The aim is to find, among 9 films with (0001) faces, a crystal whose work function is within 0.090 eV of 2.111 eV. Each candidate is calculated in turn with PBE in ABINIT.

The table lists the mean nearest-neighbour distance of each candidate from previous calculations.

```
candidate    crystal structure                    film  mean nearest-neighbour distance (Å)
Ti(0001)                   hcp                  11.6 Å                               2.7820
Cs(0001)                     –  8 Å, Cs at the surface                               4.6749
Na(0001)                     –  8 Å, Na at the surface                               3.6141
Rb(0001)                     –  8 Å, Rb at the surface                               4.6749
Ru(0001)                   hcp                   8.6 Å                               2.5971
K(0001)                      –   8 Å, K at the surface                               4.6749
Al(0001)                   hcp                   4.7 Å                               2.8548
Ag(0001)              P6_3/mmc                   4.8 Å                               2.9142
LiAg2(0001)              P-3m1                  13.7 Å                               2.7517
```

The choice uses the trend found earlier for films with (0001) faces: a larger mean nearest-neighbour distance mostly comes with a smaller work function. For the first candidate, LiAg2(0001), the work function is 3.975 eV. The value exceeds the target, so Cs(0001), with a larger mean nearest-neighbour distance of 4.6749 Å, comes next and gives 2.085 eV. This is the crystal sought, and the search ends.